To identify which of 13 crystals that contain ruthenium had a maximum instantaneous d-shell moment of 2.634 μB within 0.006 μB, the candidates were calculated individually with PBEsol+DMFT in w2dynamics. Structural relaxation had been carried out separately, with HSE06, prior to these calculations. DMFT describes the paramagnet at 600 K. The following table records the maximum lasting d-shell moment of the candidates, taken from calculations made earlier.

```
candidate   structure  max. lasting moment of a d shell (μB)
BaCaInRuO6      F-43m                                  2.361
BaCaAlRuO6      F-43m                                  2.273
BaCaGaRuO6      F-43m                                  2.310
RuPb2BiO6       Fm-3m                                  2.406
Ca2ScRuO6       Fm-3m                                  2.284
Ba2LaRuO6         P-1                                  2.384
Ca2YRuO6         C2/m                                  2.395
Ca2ScRuO6        C2/m                                  2.355
Ba2RuBiO6       Fm-3m                                  2.472
RuGe            P2_13                                  0.081
Ca2AlRuO6       Fm-3m                                  2.238
Ba2TlRuO6       Fm-3m                                  2.393
Ca2LuRuO6        C2/m                                  2.385
```

The choice of candidates was guided by earlier results for crystals that contain ruthenium, in which the maximum instantaneous d-shell moment was mostly larger where the maximum lasting d-shell moment was larger.

The search began with Ca2LuRuO6, which gave a maximum instantaneous d-shell moment of 2.692 μB. The value lay above the target, so the search moved to a smaller maximum lasting d-shell moment. For BaCaAlRuO6, with 2.273 μB, the calculation gave 2.602 μB. Being too low, the result led to the choice of Ca2ScRuO6 (C2/m), a crystal with a larger maximum lasting d-shell moment of 2.355 μB, which yielded 2.667 μB. As the value exceeded the target, the next candidate was Ca2ScRuO6 (Fm-3m), whose maximum lasting d-shell moment was smaller at 2.284 μB. The result was 2.610 μB. The value lay below the target, so the search moved to a larger maximum lasting d-shell moment. For BaCaGaRuO6, with 2.310 μB, the calculation gave 2.632 μB. This result identified the crystal that had been sought, after five runs.